Finding the share of B replaced by P that gives YRu3B2 (P6/mmm) a chosen density of states near the Fermi level

The goal is a density of states near the Fermi level of 0.547 states/eV per atom for YRu3B2 (P6/mmm), with a tolerance of 0.006 states/eV per atom. We vary the share of B replaced by P and calculate each case with PBE in SIESTA. A different method, r2SCAN, was used to relax the structures first. The choice is restricted. Runs are possible at 0, 8.33, 16.67 and 25 %, and not at values in between.

A first calculation at 16.67 % gives 0.577 states/eV per atom.

Too high. Since one run gives no direction, the next run is at 25 %, and it yields 0.547 states/eV per atom.

That is close enough to 0.547 states/eV per atom, and we can stop here.